### Finding the pressure that gives SiO2 (rutile) the wanted c-axis lattice thermal conductivity at 300 K

Which pressure gives SiO2 (rutile) a c-axis lattice thermal conductivity at 300 K of 121.01 W/(m K), within 1.00 W/(m K)? Calculations with PET-MAD-S 1.6 in UPET settle this. We pick the answer from 0, 2.5, 5 and 7.5 GPa, because those are the only settings we can run.

At 0 GPa, the first calculation yields 104.76 W/(m K).

We begin at the edge of the range and get a value that is too low. This leaves one direction open, so we continue with 2.5 GPa and obtain 112.84 W/(m K).

Fitting a straight line to the last two runs puts the target near 5.0 GPa. We take 5 GPa, the closest setting, which yields 120.51 W/(m K).

That is close enough to the target of 121.01 W/(m K), and the search ends.